This entry tracks a search for the pressure that brings the band gap of ZnGeSeS (P-6m2) to 0.160 eV, within 0.020 eV, using rev-vdW-DF2 calculations in VASP 6.6.1. Calculations are available only at the following settings: 0, 1.5, 3 and 6 GPa.

The first run, at 0 GPa, gives 0.479 eV.

The first run sat at one end of the available settings and its value came out too high. That leaves only the settings on one side, so the next run uses 3 GPa, which gives 0.152 eV.

The search is finished: the result lies within the tolerance, reached in two runs.

An interpolation between the runs puts the point where the value equals 0.160 eV at about 2.93 GPa.